The question is which biaxial strain in the (010) plane brings the volume per atom of Ta6NbC7 (Immm) to 10.96 Å³, within 0.04 Å³. Calculations with r2SCAN in the unnamed plane-wave code answer it. Runs are available only at -2, -1, 0, +1 and +2 %.

The search begins at 0 %, with a result of 11.13 Å³. The result so far is too high, and stretching a crystal usually gives it more volume. This points to -2 %, which gives 10.75 Å³. A straight line through the last two runs reaches the target at about -0.9 %. The nearest available setting, -1 %, gives 10.94 Å³. The result lies within tolerance. Total: three runs.

Complete run log, in sequence:

| strain (%) | volume per atom (Å³) |
|---|---|
| 0 | 11.13 |
| -2 | 10.75 |
| -1 | 10.94 |